Finding the biaxial strain in the (001) plane that gives KNaTa2O6 (Amm2) its wanted band gap

Which biaxial strain in the (001) plane gives KNaTa2O6 (Amm2) a band gap of 2.06 eV, within 0.01 eV, is the question here, and calculations with PBEsol in VASP settle it. Only the settings 0, +1.5, +3 and +4.5 % enter the calculations, so the answer must come from among them.

At +4.5 %, the first calculation yields 1.88 eV. With the first run at the edge of the range and its value too low, every remaining candidate lies on one side. The search turns to +1.5 % and obtains 2.06 eV. This is within the tolerance of the target value, so the search ends.